## Finding the pressure that gives GaCuSe2 (I-42d) a chosen lattice parameter a

The aim is to find the pressure at which the lattice parameter a of GaCuSe2 (I-42d) reaches 5.48 Å, within 0.01 Å. Calculations with PBEsol in VASP 6.6.1 answer this. The calculations are available only at the following settings: 0, 2, 4 and 6 GPa.

At 6 GPa, the result is 5.44 Å. The last result was too low. The correction follows from the fact that pressure usually shortens the lattice parameters. The next run was made at 4 GPa. This gave 5.48 Å. With this result, the target of 5.48 Å is met within the tolerance. The search is complete.